Screening crystals with the rock-salt structure that contain sulfur for a target volume per atom

This search looks among 9 crystals with the rock-salt structure that contain sulfur for one whose volume per atom is 18.85 Å³ within 0.40 Å³, calculating candidates one by one with r2SCAN+D3(BJ) in VASP 6.6.1. Each candidate's mean atomic mass, already known, appears in the table below.

| candidate | mean atomic mass (u) |
|---|---|
| CuS | 48 |
| AsS | 53 |
| SrS | 60 |
| BaS | 85 |
| MgS | 28 |
| LuS | 104 |
| HgS | 116 |
| LaS | 85 |
| CdS | 72 |

Among crystals with the rock-salt structure that contain sulfur, a higher mean atomic mass has mostly gone with a larger volume per atom in earlier results, which helped direct the search.

The search starts with SrS, for which the volume per atom is 27.19 Å³. Since the result lies above the target, we turn to a crystal with a lower mean atomic mass, namely CuS (48 u), which yields 14.02 Å³. The straight line through the last two points reaches the target at a mean atomic mass near 52 u, and AsS, whose mean atomic mass of 53 u is closest among those left, yields 18.46 Å³. The search ends with AsS, whose result of 18.46 Å³ meets the target of 18.85 Å³, after three runs.